The task here is to find the share of Pt replaced by Pd at which AgAu2Pt3 (Amm2) has a formation energy of -0.036 eV/atom, allowing 0.003 eV/atom either way. The calculations use PBEsol in SIESTA. For this question, I am limited to 0, 33.3, 66.7 and 100 %.

At 33.3 % the calculation gives 0.014 eV/atom. That is too high, and a single run does not tell me which way to go, so I make a second run at 0 %. It gives 0.027 eV/atom. The last step went the wrong way, so I try 66.7 %, on the other side. It gives -0.013 eV/atom. The direction was right and the step too small. At 100 %, further on, the value is -0.035 eV/atom. That is close enough to the target of -0.036 eV/atom, and I stop after four runs.